This search addresses the pressure at which Zn4Te2SeS (Amm2) attains a density of 5.647 g/cm³ (tolerance 0.020 g/cm³), using UPET at the PET-OMat-S+D3(BJ) level. Calculations were restricted to 0, 2, 4 and 6 GPa.

The search is started at 0 GPa, where 5.317 g/cm³ is obtained. The current value was too low. Given that pressure raises the density, a run at 2 GPa was carried out, and 5.497 g/cm³ was found. The target is estimated at roughly 3.7 GPa by a straight line through the last two points. The calculation is performed at the nearest available setting, 4 GPa, giving 5.655 g/cm³. This result is within the tolerance, so the search was concluded.